The question for ZnS (wurtzite) is at which biaxial strain in the (0001) plane its minimum direct gap reaches 3.706 eV, within 0.008 eV. We are answering it with GLLB-SC calculations in GPAW. The crystal structures were relaxed beforehand with r2SCAN. Runs are only possible at -1, 0, +1 and +2 %.

The first run, at 0 %, gives 3.729 eV. Too high so far. To see which way the value moves, we ran a second point at -1 % and got 3.741 eV. Following a straight line through the last two runs, the target should be near +1.9 %. At +2 %, the nearest setting available, we get 3.577 eV. Since the target falls between what we got at 0 % and at +2 %, the next run is at +1 %, between the two. The result is 3.705 eV. This meets the target of 3.706 eV within the tolerance, and the search is finished.

All runs from this round are collected below, oldest first.

| strain (%) | minimum direct gap (eV) |
|---|---|
| 0 | 3.729 |
| -1 | 3.741 |
| 2 | 3.577 |
| 1 | 3.705 |